We ask at which biaxial strain in the (0001) plane the volume per atom of ZrSiC2 (P3m1) reaches 13.14 Å³, within 0.03 Å³, and answer this with r2SCAN calculations in GPAW 26.7.0. Runs are available at -4.5, -3, -1.5 and 0 % and at no other settings.

Beginning at 0 %, we find 13.33 Å³. The value so far is too high. Since stretching a crystal usually gives it more volume, the next run moved to -1.5 %, which gave 13.13 Å³. This is within the tolerance of the target value, so the search ends here after two runs.